We search 12 crystals that contain calcium for a band gap of 3.934 eV, within 0.200 eV, calculating one candidate after another with PBE in GPAW. Structure relaxation was done first, with PBEsol, and the values here build on those structures. Listed below is the known mean atomic mass for each of the candidates.

```
candidate,mean atomic mass (u)
BaCaZr2O6 (Fm-3m),45.6
CaIn (I4/mmm),77.4
Rb2CaSnBrCl5 (Amm2),58.7
CaLiSiHO4 (P2_1),17.5
Ca12BiSb3P2O3 (Fmm2),55.5
CaNi2 (cubic Laves),52.5
BaCaTi2O6 (P4/mmm),36.9
BaCaTi2O6 (Fm-3m),36.9
CaTiO3 (P4mm),27.2
CaGa2 (I4_1/amd),59.8
Ca4As2O (I4/mmm),46.6
CaGa2 (R-3m),59.8
```

Among crystals that contain calcium, a higher mean atomic mass has mostly gone with a smaller band gap in earlier results. That guides which candidate we try. For CaIn, the first candidate, the band gap is 0.000 eV. Too low, which points to a lower mean atomic mass. BaCaTi2O6 (P4/mmm), at 36.9 u, gives 1.883 eV. The result falls short, so we pick CaLiSiHO4, whose mean atomic mass is lower at 17.5 u. We get 5.096 eV. Fit a straight line to the last two results and the target falls at a mean atomic mass of roughly 24.5 u. We take CaTiO3, with 27.2 u, and get 2.251 eV. After four runs, the picture is this: the rule points to a mean atomic mass somewhere from 17.5 u to 27.2 u, and we have no untried candidate inside that range. The nearest result came from CaLiSiHO4, with 5.096 eV.